## A target maximum zone-centre phonon frequency without LO shift among crystals of space group Pa-3

Among 9 crystals of space group Pa-3, the aim is to find one with a maximum zone-centre phonon frequency without LO shift of 475.62 cm⁻¹, within 20.00 cm⁻¹, calculating one candidate at a time with PBEsol in Quantum ESPRESSO. The following table gives the known mean atomic mass of every candidate.

```
candidate  mean atomic mass (u)
RuS2                      55.06
CdTe2                    122.54
MgTe2                     93.17
GeO2                      34.88
ZnO2                      32.46
OsSe2                    116.06
CdS2                      58.84
SnO2                      50.24
SiO2                      20.03
```

Earlier results for crystals of space group Pa-3 show that those with a higher mean atomic mass mostly have a lower maximum zone-centre phonon frequency without LO shift. This guides the choice among the candidates. For GeO2, the first candidate, the maximum zone-centre phonon frequency without LO shift comes out as 685.07 cm⁻¹. The result is too high, so the next candidate should have a higher mean atomic mass: CdS2, at 58.84 u, which gives 488.84 cm⁻¹. Since the result is close enough to the target of 475.62 cm⁻¹, this is the crystal sought, found after two runs.